In this part I wanted to find out which of 8 crystals of space group Amm2 has a band gap of 1.324 eV, within 0.090 eV. I calculated the band gap for one candidate at a time with TPSS in VASP. Before these calculations, I had relaxed the crystal structures with PBEsol.

For every candidate the mean atomic mass was known beforehand, as shown in the table.

```
candidate  mean atomic mass (u)
TiSnPb2O6                 67.70
BaZr2PbO6                 62.30
Ge3Pb4C                  132.34
Zn3CdSe4                  78.05
AgAu2Pt3                 181.17
Y3BiSe2O4                 69.76
CoNi2Pd3                  82.60
Hf3MoN2                  109.91
```

Among crystals of space group Amm2, a higher mean atomic mass mostly goes with a smaller band gap, according to earlier results. This helped me decide which candidate to try. For CoNi2Pd3, the first candidate, I got a band gap of 0.000 eV. The value was too low. I therefore picked BaZr2PbO6, with a lower mean atomic mass of 62.30 u, and got 3.440 eV. I drew a straight line through my last two results, which reaches the target at a mean atomic mass of roughly 74.79 u. I therefore chose Zn3CdSe4, whose mean atomic mass is 78.05 u, and got 1.342 eV. This crystal matches the target of 1.324 eV within the tolerance, which ended my search.